The question addressed was at which biaxial strain in the (001) plane the density of Al3In3Co2Au2 (Pm) attains 8.747 g/cm³, within 0.020 g/cm³. It was answered by PBE calculations performed with VASP 6.6.1. Calculations can be performed only at the following settings: -2.4, -1.2, 0, +1.2 and +2.4 %.

The search was started at +1.2 %. The result was 8.527 g/cm³. A value that is too low has been obtained up to this point. Since stretching a crystal usually lowers its density, the setting −1.2 % is selected next, and the result is 8.689 g/cm³. According to a straight line through the last two runs, the target lies at about −2.1 %. The closest setting available, −2.4 %, gave 8.745 g/cm³. The target of 8.747 g/cm³ is thus met within the tolerance, and the search is ended after three runs.